Using PBE0@PBE in GPAW 26.7.0, I searched for the thickness of a film with (110) faces at which the band gap of MgO (rock salt) equals 4.507 eV, within a tolerance of 0.004 eV. The structures were not relaxed in these calculations but had been relaxed with r2SCAN before. As it stands, we can compute results at 6, 10.4, 14.9 and 19.3 Å and at no other settings.

The calculation at 19.3 Å, the first of the series, gave 4.514 eV. With the extreme setting of the first run giving too high a result, every remaining candidate lay on a single side of it. Of these, 14.9 Å was tried next, and the calculation returned 4.505 eV. With this result the target is met within the tolerance, after two runs.